Controlling the density of In2SbP (P3m1) through the biaxial strain in the (10-10) plane

A search was made for the biaxial strain in the (10-10) plane at which the density of In2SbP (P3m1) equals 5.47 g/cm³ to within 0.01 g/cm³, using PBEsol as implemented in VASP 6.6.1. Calculations are available only at -3.6, -2.4, -1.2 and 0 %, so the search is confined to these settings.

A first run at -3.6 % produces 5.55 g/cm³. Because stretching a crystal usually lowers its density, a result that is too high points to the side of the range where -2.4 % lies, and the run at that setting gave 5.47 g/cm³. That result falls within the tolerance, which brought the search to an end.